### Setting the mean nearest-neighbour distance of Si5Pb (C2/m) by adjusting the biaxial strain in the (010) plane

We want the biaxial strain in the (010) plane at which Si5Pb (C2/m) has a mean nearest-neighbour distance of 2.426 Å, give or take 0.001 Å, and find it with PET-OMat-S in UPET. The runs are restricted to 0, +1, +2 and +3 %. No other settings can be used.

We start at 0 %, which gives 2.406 Å. The value so far is too low. Since stretching a crystal usually moves its atoms apart, the next run moves to +1 %, which gives 2.416 Å.

A straight line through the last two runs reaches the target at about +2.0 %. The nearest available setting is +2 %, which gives 2.425 Å. The result lies within the tolerance, which ends the search after three runs.